Searching crystals that contain aluminium for a given entropy at 298 K

This search runs through 11 crystals that contain aluminium one by one. It stops at an entropy at 298 K of 20.78 J/(K·mol of atoms), within 0.80 J/(K·mol of atoms). All calculations use PET-OMAD-S in UPET.

The table below gives the known mean atomic mass of each candidate.

| candidate | mean atomic mass (u) |
|---|---|
| Al2CuIr (P4/mmm) | 77 |
| AlIn3Sb4 (P-43m) | 107 |
| Al4Sb3As (P3m1) | 69 |
| AlInF6 (R-3) | 32 |
| SrAl2H2 (P-3m1) | 29 |
| AlInAs2 (R3m) | 73 |
| Al2NiOs (P4/mmm) | 76 |
| Al4PN3 (P-43m) | 23 |
| Al2GaSb2P (Cm) | 66 |
| TiAl3N4 (Pm-3m) | 23 |
| AlSb (wurtzite) | 74 |

Earlier results cover crystals that contain aluminium. In these, the entropy at 298 K is mostly higher where the mean atomic mass is higher. The search uses this as a guide.

First up: Al4Sb3As, with a calculated entropy at 298 K of 32.45 J/(K·mol of atoms).

The value lies above the target. A candidate with a lower mean atomic mass is needed. AlInF6, at 32 u, gives 21.99 J/(K·mol of atoms).

Linear estimate for the mean atomic mass: about 28 u. Nearest remaining candidate: SrAl2H2, at 29 u. Result: 20.69 J/(K·mol of atoms).

This is the crystal sought. The search ends after three runs.